# Finding the pressure that gives TiSi2 (Fddd) the wanted mean nearest-neighbour distance

Problem: at which pressure does the mean nearest-neighbour distance of TiSi2 (Fddd) reach 2.504 Å, to within 0.001 Å? We answer this with PET-MAD-S 1.6 calculations in UPET. Keep in mind that calculations are available only at 0, 1.5, 3 and 6 GPa, so the answer has to be one of these settings.

Starting at 0 GPa, we find 2.519 Å. So far the result is too high. Recall that pressure usually brings the atoms closer together. Following that, we try 3 GPa next and obtain 2.504 Å. This meets the target of 2.504 Å within the tolerance, so no further runs are needed.